For Ga2In2SbAs3 (R3m), we want to find the strain along [0001] under uniaxial stress at which the volume per atom comes to 27.12 Å³, within 0.02 Å³. We answer this with calculations using PBEsol in VASP. The settings available to us are limited to -1.5, -0.75, 0, +0.75 and +1.5 %, so the search has to stay within these values.

The search starts at 0 %, where the result is 26.94 Å³. The value so far is too low. We know that stretching a crystal usually gives it more volume, so the next setting should lie on the side this points to. We try +0.75 %, which gives 27.05 Å³. The last two runs define a straight line, and that line reaches the target near +1.23 %. The closest setting on offer is +1.5 %. It gives 27.17 Å³. Here no available setting gives the target. The neighbouring settings +0.75 % and +1.5 % give results on either side of 27.12 Å³, yet both fall outside the tolerance. The nearest result comes from +1.5 %, which gives 27.17 Å³. If we draw a straight line between the two results, it meets the target at about +1.19 %.